# Finding the pressure that gives IrO2 (rutile) a chosen Drude plasma energy

The question is what pressure brings the Drude plasma energy of IrO2 (rutile) to 3.98 eV, give or take 0.01 eV. It is settled by PBEsol calculations in VASP 6.6.1. No setting other than 0, 2, 4 and 8 GPa can be run.

The search begins at 0 GPa, which gives 3.92 eV.

Since the first run sat at the edge of the available settings and its value was too low, the remaining settings all lie on one side. Of these, 2 GPa is tried next and gives 3.95 eV.

The last two runs, joined by a straight line, point to about 4.0 GPa. The run is made at 4 GPa, the nearest setting, and gives 3.98 eV.

This lies close enough to the target of 3.98 eV, and the search stops after three runs.

All runs described above, in the order they were made:

```
pressure (GPa),Drude plasma energy (eV)
0,3.92
2,3.95
4,3.98
```